The target is a bulk modulus of 133 GPa for Ag (fcc), with a tolerance of 2 GPa. The setting varied is the share of Ag replaced by Cu. Each run uses PET-MAD-S 1.6 in UPET 0.3.1. Calculations are available only at 0, 25, 62.5, 75 and 100 %.

At 75 %, the first run gives 122 GPa. The target is higher than this. To learn which way to go, a second run is made at 25 %. It yields 96 GPa.

A linear estimate gives about 96 %. The run is made at 100 %, as close as the settings allow. The result is 132 GPa. The tolerance is met. The search took three runs in total.